Which pressure gives ZnS (zinc blende) a lattice parameter a of 5.3270 Å, within 0.0040 Å? We find out by calculation with PBEsol in VASP. Only the settings 0, 1.5, 3 and 4.5 GPa are open to us.

At 0 GPa, the first run yields 5.3588 Å. So far the value is too high. We know that pressure usually shortens the lattice parameters. The search therefore moves to 3 GPa. The result is 5.2968 Å. Draw a straight line through the last two results. It meets the target near 1.5 GPa. We run the nearest setting, 1.5 GPa, and get 5.3266 Å. The target was 5.3270 Å. This result lies within the tolerance, so we stop after three runs.